Goal: among 11 crystals that contain molybdenum, find one with a density of states near the Fermi level of 0.36 states/eV per atom (tolerance 0.02 states/eV per atom). Each candidate is calculated separately in the unnamed plane-wave code at the LDA level. Earlier calculations give the mean nearest-neighbour distance of each candidate:

```
candidate  structure  mean nearest-neighbour distance (Å)
AlFe2Mo      Heusler                               2.4819
WMo        CsCl type                               2.7054
WMo             Cmme                               2.7002
MoP          WC type                               2.4260
TaMoSe4        P-6m2                               2.5349
MoN         P6_3/mmc                               2.1340
Al6CoCuMo       I4mm                               2.4377
MoB         I4_1/amd                               2.0685
Ru3Mo       P6_3/mmc                               2.6493
WMo2           P-3m1                               2.6998
WMoO6         P4/mmm                               1.8842
```

Among crystals that contain molybdenum, a larger mean nearest-neighbour distance mostly goes with a higher density of states near the Fermi level, according to earlier results. The choice follows this.

Run 1 is Ru3Mo. Result: 0.95 states/eV per atom. To bring the value down, WMoO6 is chosen (mean nearest-neighbour distance 1.8842 Å, smaller). Result: 0.08 states/eV per atom. Linear estimate: target at a mean nearest-neighbour distance near 2.1304 Å. Of the remaining candidates, MoN at 2.1340 Å comes closest. Result: 0.37 states/eV per atom. Close enough to 0.36 states/eV per atom, so this crystal is the answer. Stopped after three runs.